# Finding the biaxial strain in the (100) plane at which TiMoSi2 (Pmc2_1) reaches a wanted volume per atom

This search targets a volume per atom of 14.375 Å³ (within 0.010 Å³) for TiMoSi2 (Pmc2_1), varying the biaxial strain in the (100) plane. All runs use PET-MAD-S 1.6 in UPET. Runs can be performed at 0, +0.75, +1.5 and +2.25 %, but not at any intermediate setting.

We start at 0 %, which gives 14.230 Å³. The value we have is too low, and stretching a crystal usually gives it more volume. This places the next run at +0.75 %, which returns 14.300 Å³. By a linear estimate the target lies near +1.55 %. The nearest setting we can use is +1.5 %, which gives 14.372 Å³. The result falls within the tolerance, and no further runs are needed.

Below is a summary of every run so far, listed in the order they were done.

| strain (%) | volume per atom (Å³) |
|---|---|
| 0 | 14.230 |
| 0.75 | 14.300 |
| 1.5 | 14.372 |